### Screening crystals of space group I4/mmm by mean nearest-neighbour distance

WC calculations in GPAW, one candidate at a time, are used to find which of 14 crystals of space group I4/mmm has a mean nearest-neighbour distance of 1.71 Å to within 0.05 Å.

Each candidate's mean atomic mass is known in advance, as follows:

```
candidate  mean atomic mass (u)
Sr2SiO4                   38.19
CaFe2As2                  60.32
LaCu2Ge2                  82.25
Sn3Te2Se                 115.05
CoNi2Sn6                  98.73
TiAl2                     33.94
TaNi2                     99.45
CaC2                      21.37
Sr2ZnN2                   53.73
Ge3Te2Se                  92.01
Bi2SeO2                  105.79
LaRu2Ge2                  97.26
BaO2                      56.44
Sn                       118.71
```

In earlier results for crystals of space group I4/mmm, mean atomic mass and mean nearest-neighbour distance mostly rise together: a higher mean atomic mass goes with a larger mean nearest-neighbour distance. The next candidate is chosen on that basis.

1. Starting with CoNi2Sn6: 2.66 Å.
2. Too high, so a crystal with a lower mean atomic mass is next: TiAl2 (mean atomic mass 33.94 u). It gives 2.78 Å.
3. The rule of thumb fails for TiAl2: its result moved away from the target. So mean atomic mass is not the only factor. The search goes on. To bring the value down, CaC2 is chosen for its lower mean atomic mass (21.37 u). Result: 1.69 Å.

This crystal matches the target within the tolerance, which ends the search after three runs.